The maximum atomic spin moment of films that contain nickel: finding a suitable crystal

Among 16 films that contain nickel, we seek one whose maximum atomic spin moment is 0.865 μB, to within 0.100 μB. Each candidate is calculated in turn with WC, using FLEUR MaX-R8.1. It should be mentioned that the crystal structures had been relaxed with PBEsol before these values were calculated.

The density of states near the Fermi level of each candidate is known from earlier calculations and is listed in the following table.

```json
[
  {"candidate": "MnNi2Sb(110)", "crystal structure": "Heusler", "film": "6.3 Å", "DOS within 0.2 eV of the Fermi level (states/eV per atom)": 0.71},
  {"candidate": "FeNiPt2(110)", "crystal structure": "–", "film": "8 Å, Ni at the surface", "DOS within 0.2 eV of the Fermi level (states/eV per atom)": 0.86},
  {"candidate": "GaNi3(111)", "crystal structure": "Cu3Au type", "film": "4.1 Å", "DOS within 0.2 eV of the Fermi level (states/eV per atom)": 1.24},
  {"candidate": "Ni3Pd2(100)", "crystal structure": "–", "film": "7 Å, Pd at the surface", "DOS within 0.2 eV of the Fermi level (states/eV per atom)": 1.65},
  {"candidate": "Ni2Au5Pd3(001)", "crystal structure": "–", "film": "12 Å, Ni at the surface", "DOS within 0.2 eV of the Fermi level (states/eV per atom)": 1.12},
  {"candidate": "FeNi3(111)", "crystal structure": "Cu3Au type", "film": "6.0 Å", "DOS within 0.2 eV of the Fermi level (states/eV per atom)": 0.98},
  {"candidate": "NiPd(110)", "crystal structure": "–", "film": "9 Å, Pd at the surface", "DOS within 0.2 eV of the Fermi level (states/eV per atom)": 1.65},
  {"candidate": "CoNi3(0001)", "crystal structure": "P6_3/mmc", "film": "4.0 Å", "DOS within 0.2 eV of the Fermi level (states/eV per atom)": 1.53},
  {"candidate": "Fe2NiPt(110)", "crystal structure": "Pmmm", "film": "8.5 Å", "DOS within 0.2 eV of the Fermi level (states/eV per atom)": 0.87},
  {"candidate": "MgNiO2(001)", "crystal structure": "–", "film": "8 Å, Ni at the surface", "DOS within 0.2 eV of the Fermi level (states/eV per atom)": 0.27},
  {"candidate": "NiCu(100)", "crystal structure": "–", "film": "8 Å, Cu at the surface", "DOS within 0.2 eV of the Fermi level (states/eV per atom)": 1.17},
  {"candidate": "FeCo2Ni(110)", "crystal structure": "P4/mmm", "film": "6.9 Å", "DOS within 0.2 eV of the Fermi level (states/eV per atom)": 1.20},
  {"candidate": "Fe2NiCu3(010)", "crystal structure": "–", "film": "11 Å, Fe at the surface", "DOS within 0.2 eV of the Fermi level (states/eV per atom)": 0.83},
  {"candidate": "NiCu4Ru2(001)", "crystal structure": "–", "film": "8 Å, Ru at the surface", "DOS within 0.2 eV of the Fermi level (states/eV per atom)": 1.34},
  {"candidate": "FeNiPd(010)", "crystal structure": "Imm2", "film": "8.8 Å", "DOS within 0.2 eV of the Fermi level (states/eV per atom)": 1.06},
  {"candidate": "NiAg(110)", "crystal structure": "–", "film": "8 Å, Ag at the surface", "DOS within 0.2 eV of the Fermi level (states/eV per atom)": 1.42}
]
```

Among films that contain nickel, a higher density of states near the Fermi level has mostly gone together with a smaller maximum atomic spin moment in earlier results. We use this tendency to choose among the candidates.

The search starts at FeNiPd(010), whose calculated maximum atomic spin moment is 3.027 μB.

Too high a value calls for a higher density of states near the Fermi level. The next candidate is NiPd(110), at 1.65 states/eV per atom, and it yields 0.857 μB.

With 0.857 μB, NiPd(110) meets the target of 0.865 μB. The search required two runs.